We want the biaxial strain in the (001) plane that brings the mean nearest-neighbour distance of MnSi (P2_13) to 2.268 Å, to within 0.001 Å. Calculations with PBEsol in Quantum ESPRESSO 7.5 are used to find it. The workflow can run calculations only at -0.5, 0, +0.5 and +1 %.

At 0 %, the first calculation gives 2.259 Å. So far the result is too low, and stretching a crystal usually moves its atoms apart. The search therefore moves to +1 %, on the side that corrects this, and obtains 2.268 Å. That is close enough to 2.268 Å to fall within the tolerance, and the search stops after two runs.